**Finding the biaxial strain in the (001) plane for a set density in Ge4Se3S (Pm)**

The search varies the biaxial strain in the (001) plane until the density of Ge4Se3S (Pm) matches 5.061 g/cm³ within 0.010 g/cm³, using rev-vdW-DF2 in VASP. Runs are possible at -3, -2, -1 and 0 % only.

Starting at -2 %, the calculation gives 5.234 g/cm³. The value so far is too high. Since stretching a crystal usually lowers its density, the search moves to -1 %, which gives 5.145 g/cm³.

The last two runs, joined by a straight line, point to about -0.1 %. The search takes 0 %, the nearest available, and obtains 5.060 g/cm³. This lies within the tolerance, so the search stops here.

The table that follows collects the runs described above in chronological order.

| strain (%) | density (g/cm³) |
|---|---|
| -2 | 5.234 |
| -1 | 5.145 |
| 0 | 5.060 |